We're looking through 11 crystals of two elements for a band gap of 4.51 eV, with a tolerance of 0.30 eV. The band gap of each candidate is calculated with PBE0@PBE in GPAW as we go. One thing to keep in mind is that the structures were relaxed beforehand with a different method, PBE. Already known for each candidate is its mean atomic mass, shown below.

```
candidate  structure  mean atomic mass (u)
MgS         wurtzite                  28.2
WO3          P-42_1m                  58.0
NaCl       CsCl type                  29.2
SeO2        P4_12_12                  37.0
Si5Ge           C2/m                  35.5
ZnS           P6_3mc                  48.7
CaF2            Pnma                  26.0
SiO2        P4_12_12                  20.0
PtS         P4_2/mmc                 113.6
Si2Sn          I-4m2                  58.3
ZrO2        P4_2/mnm                  41.1
```

Going by earlier results for crystals of two elements, those whose mean atomic mass is higher mostly have a band gap that is smaller. That steers the next pick.

1. The search opens with ZrO2, with a band gap of 6.27 eV.
2. That is too high, so a crystal with a higher mean atomic mass comes next: WO3, with a mean atomic mass of 58.0 u. It gives 3.38 eV.
3. From a straight line through the last two results, we'd want a mean atomic mass around 51.4 u. That points to ZnS (48.7 u), with a result of 3.91 eV.

So this is where the search ends up after three runs. From the results so far and the rule we used to steer it, the crystal we want should have a mean atomic mass between 41.1 u and 48.7 u, with 4.51 eV as the goal. None of the candidates we haven't tried yet falls inside that range. The closest result was for ZnS, at 3.91 eV.